This section asks which of 12 crystals that contain iron reaches a Fermi velocity of 2.02 ×10⁵ m/s, to within 0.10 ×10⁵ m/s. Candidates are calculated one by one with revPBE in GPAW. The structures were not relaxed at the level used here. They were relaxed beforehand with PBEsol.

For all candidates, the mean atomic mass is known in advance. It is listed in the following table.

```json
[
  {"candidate": "FeW3 (R-3m)", "mean atomic mass (u)": 151.8},
  {"candidate": "FePd (CsCl type)", "mean atomic mass (u)": 81.1},
  {"candidate": "FeSi (zinc blende)", "mean atomic mass (u)": 42.0},
  {"candidate": "FeCoNiPd (Pmmm)", "mean atomic mass (u)": 70.0},
  {"candidate": "Fe3Pd (P-6m2)", "mean atomic mass (u)": 68.5},
  {"candidate": "FePd3 (P4/mmm)", "mean atomic mass (u)": 93.8},
  {"candidate": "FePd (P4/mmm)", "mean atomic mass (u)": 81.1},
  {"candidate": "FeSi (CsCl type)", "mean atomic mass (u)": 42.0},
  {"candidate": "Fe2CoNi (P4/mmm)", "mean atomic mass (u)": 57.3},
  {"candidate": "Fe3Si (Fm-3m)", "mean atomic mass (u)": 48.9},
  {"candidate": "FeO (P4_2/mmc)", "mean atomic mass (u)": 35.9},
  {"candidate": "FeCo3 (P4/mmm)", "mean atomic mass (u)": 58.2}
]
```

The choice of candidates rests on earlier results for crystals that contain iron. In these, the Fermi velocity is mostly higher where the mean atomic mass is higher.

Beginning with FeCoNiPd, the calculated Fermi velocity is 3.42 ×10⁵ m/s.

Since the result is too high, FeO is chosen next for its lower mean atomic mass of 35.9 u. It yields 1.67 ×10⁵ m/s.

Since the result is too low, Fe3Si is chosen next for its higher mean atomic mass of 48.9 u. It yields 2.30 ×10⁵ m/s.

The result is above the target. The next candidate, FeSi (zinc blende), has a lower mean atomic mass of 42.0 u and gives 1.99 ×10⁵ m/s.

With this result, the target of 2.02 ×10⁵ m/s is met within the tolerance. The crystal sought has thus been found.